# Looking for a target Young's modulus among crystals of space group I4/m

So we have 16 crystals of space group I4/m to pick from. Target Young's modulus: 119.36 GPa, tolerance 9.00 GPa. Calculations are r2SCAN in the unnamed code, one crystal at a time.

Earlier calculations gave the volume per atom for every candidate. The table lists them.

\begin{tabular}{lr}
\hline
candidate & volume per atom (Å³) \\
\hline
YSc4N5 & 12.069 \\
Zr4HfO10 & 10.945 \\
Sr2LiRuO6 & 11.899 \\
TaPt4 & 15.580 \\
Ni4W & 11.355 \\
TaAg4 & 17.104 \\
Ti5Se4 & 18.200 \\
ThAl4C4 & 12.516 \\
ThIn4C4 & 16.370 \\
CrPt4 & 15.017 \\
Sr2AgSbO6 & 13.437 \\
Cu4W & 12.396 \\
Co4W & 11.561 \\
Sn4S5 & 24.480 \\
CrPd4 & 14.833 \\
Au4W & 16.994 \\
\hline
\end{tabular}

In crystals of space group I4/m, earlier results link the two the other way round. A larger volume per atom mostly means a lower Young's modulus. We let that steer the choice. We start with ThAl4C4. Its Young's modulus comes out at 279.01 GPa. Above target. Next is Ti5Se4, whose volume per atom is larger, at 18.200 Å³. We get 115.48 GPa. Good. This is the crystal we wanted.